At which pressure does HgSiN2 (P3m1) reach a lattice parameter a of 3.07 Å, within 0.01 Å? This is determined by calculations with PET-MAD-S 1.6 in UPET. Runs exist for 0, 2.5, 5, 7.5 and 10 GPa only. Other settings are not covered.

A first calculation at 0 GPa gives 3.09 Å.
5 GPa is chosen next. The value so far is too high, and pressure usually shortens the lattice parameters. The run with 5 GPa gives 3.05 Å.
A linear estimate based on the last two runs gives 2.5 GPa. The closest available setting is 2.5 GPa. It yields 3.07 Å.
The result matches 3.07 Å within the tolerance. The search ends after three runs.